# Crystals that contain oxygen: crystal with a given minimum direct gap

Task: among 11 crystals that contain oxygen, find one with a minimum direct gap of 4.26 eV (tolerance 0.07 eV). Method: r2SCAN+D3(BJ)-ATM, in the unnamed plane-wave code, one candidate per run. The formation energy of each candidate is known from earlier calculations:

```
candidate  structure  formation energy (eV/atom)
Ga2O3            R3m                      −2.032
BiVO4         I4_1/a                      −2.136
TaNbO5            P1                      −2.934
Hf2SiSnO8      I-4m2                      −3.000
CaSO4           Cmcm                      −2.448
AlGaCu2O4       R-3m                      −1.904
BaSrO2        P4/mmm                      −2.873
H4C9N2O         C2/m                      −0.070
Ga2O3           C2/m                      −2.116
Zn2SiSnO6         R3                      −2.028
CsKNb2O6         R3m                      −2.673
```

Earlier results for crystals that contain oxygen show that those with a higher formation energy mostly have a smaller minimum direct gap. This guides the choice among the candidates. For Ga2O3 (R3m), the first candidate, the minimum direct gap is 2.75 eV. Since the last result is too low, the next candidate has a lower formation energy: BaSrO2, at −2.873 eV/atom, giving 2.61 eV. Against the rule of thumb, BaSrO2 moved the result away from the target. Formation energy alone does not decide, and the search goes on. Since the last result is too low, the next candidate has a lower formation energy: Hf2SiSnO8, at −3.000 eV/atom, giving 4.23 eV. This crystal is the one sought, and the search ends.